The aim of this search is the shear strain between [1-100] and [0001] that brings the minimum direct gap of AlGa2N3 (P3m1) to 2.18 eV within 0.01 eV. All runs use LDA in GPAW. For the structures I used geometries previously relaxed with PBE. I can only run calculations at the following settings: 0, +2.25, +4.5 and +6.75 %.

I started at 0 %, which gives 2.29 eV. Since the first value, taken at one end of the available settings, was too high, the remaining candidates all lie on a single side. Next comes +4.5 %, and it gives 2.18 eV. That is close enough to the target of 2.18 eV, and the search ends here.